### Biaxial strain in the (0001) plane as a control on the maximum zone-centre phonon frequency without LO shift of WMoSe4 (P-6m2)

The question here concerns WMoSe4 (P-6m2): for what biaxial strain in the (0001) plane is its maximum zone-centre phonon frequency without LO shift equal to 344.3 cm⁻¹, within 0.4 cm⁻¹? I address it with PBE+D3(BJ), as implemented in VASP. Calculations are available only at the following settings: -1.6, -0.8, 0, +0.8 and +1.6 %.

A first calculation at -0.8 % yields 350.6 cm⁻¹. The value is above the target, and a single run does not show which way to go. A second calculation at +0.8 % gives 346.4 cm⁻¹.

On a linear estimate from the last two runs, the target lies at about +1.60 %. The next run was therefore at +1.6 %, which is as close as the settings allow, and it gives 344.0 cm⁻¹. That is close enough to 344.3 cm⁻¹, and the search is complete.